The question was which of 11 crystals that contain titanium had a density of 8.885 g/cm³, within 0.300 g/cm³. We calculated the density one candidate at a time, with AM05 in VASP.

We already had the mean atomic mass of all candidates. Here it is.

| candidate | structure | mean atomic mass (u) |
|---|---|---|
| TiAlCuPt | F-43m | 83.37 |
| Ti2N | I4_1/amd | 36.58 |
| HfTiGe2O6 | Fm-3m | 46.76 |
| TiNiGe2 | Pmn2_1 | 62.95 |
| ZrTiPb2O6 | I4mm | 64.95 |
| Sr2TiPbO6 | P4/mmm | 52.63 |
| Ti2NbN3 | P-3m1 | 38.44 |
| TiTaRu2 | P4/mmm | 107.74 |
| Ti5Ir3 | P4/mmm | 102.00 |
| TiNb2N3 | P-3m1 | 45.95 |
| Ti2AlC | R-3m | 33.68 |

For crystals that contain titanium, earlier data linked mean atomic mass and density. A higher mean atomic mass mostly came with a higher density. That guided which candidate we tried. Ti5Ir3 was calculated first. The density was 11.458 g/cm³. Too high. The next candidate needed a lower mean atomic mass. TiAlCuPt had 83.37 u and gave 9.838 g/cm³. We drew a straight line through the last two results. It reached the target at a mean atomic mass of about 72.41 u. The closest remaining candidate was ZrTiPb2O6 (64.95 u). It gave 8.018 g/cm³. The search ended without a match. The results so far and the search rule put the wanted mean atomic mass between 64.95 u and 83.37 u. No untried candidate lay in that range. The closest result was that of ZrTiPb2O6, at 8.018 g/cm³.